**Screening of crystals that contain nickel for a chosen transverse speed of sound**

I searched 16 crystals that contain nickel for a transverse speed of sound of 4.13 km/s within 0.06 km/s. The transverse speed of sound of each candidate was computed individually with r2SCAN in the unnamed code. The table below lists the volume per atom of each candidate, taken from earlier calculations.

```
candidate	structure	volume per atom (Å³)
Ni4W	I4/m	11.4
MgNi5Te6	P-31m	19.5
La2MnNiO6	R-3	11.5
Sr2TiTaNi2As4	C222	20.5
AlNi3	Cu3Au type	11.0
NiSb	NiAs type	17.1
Mg2Ni3N	R-3m	11.5
NiSi2	fluorite	13.0
Ti2Ni3S2	R-3m	13.4
NiAgRu2	P4/mmm	13.6
HfNi2	cubic Laves	13.5
Co3Ni2Pt	I4_1/amd	11.6
Ta8NiPt3	P422	17.1
NiB	Cmcm	7.9
NiRu3	P-6m2	12.9
Al4NiIr2Ru	Pmmm	13.0
```

Among crystals that contain nickel, a larger volume per atom has mostly gone with a lower transverse speed of sound in earlier results. This guided the choice of candidates.

1. I began with Mg2Ni3N, which gave 3.05 km/s.
2. As the result was below the target, the next candidate needed a smaller volume per atom. NiB, with 7.9 Å³, gave 4.09 km/s.

That places the crystal within the tolerance, and the search among the candidates ended there.